Of 14 crystals that contain titanium, the aim was to identify one with a bulk modulus of 253.14 GPa, to within 8.00 GPa. The bulk modulus was obtained with PET-OMAD-S in UPET, candidate by candidate.

For each candidate, the formation energy from earlier calculations is collected in the table below.

| candidate | formation energy (eV/atom) |
|---|---|
| Ti2P4Te (P-6m2) | 0.044 |
| TiTaAl2 (I4/mmm) | -0.335 |
| Zr2HfTiSi8 (Amm2) | -0.705 |
| HfTiN2 (P4/nmm) | -1.928 |
| HfTi2MoC4 (C2/m) | -0.737 |
| Ti2NbMoN2 (Imm2) | -1.103 |
| TiTaMo2 (Heusler) | -0.112 |
| TiCdBi2 (R3m) | 0.219 |
| TiVSi4 (F222) | -0.615 |
| ScTiCN (R3m) | -1.388 |
| LiTi2N3 (Cmcm) | -1.499 |
| HfTi2TaSi4 (Pmmm) | -0.501 |
| TiPd3Si3Ge (Pm) | -0.534 |
| K2TiAs2 (Ibam) | -0.622 |

For crystals that contain titanium, a higher formation energy had mostly coincided with a lower bulk modulus in earlier results, so candidates were selected with this in mind. The calculation for K2TiAs2, the first candidate, gave 22.98 GPa. This was too low, so a crystal with a lower formation energy was tried next: LiTi2N3, with a formation energy of -1.499 eV/atom. It gave 132.47 GPa. As the result lay below the target, HfTiN2 was taken next for its lower formation energy of -1.928 eV/atom, and it gave 247.42 GPa. After three runs, HfTiN2 was found to meet the target with 247.42 GPa.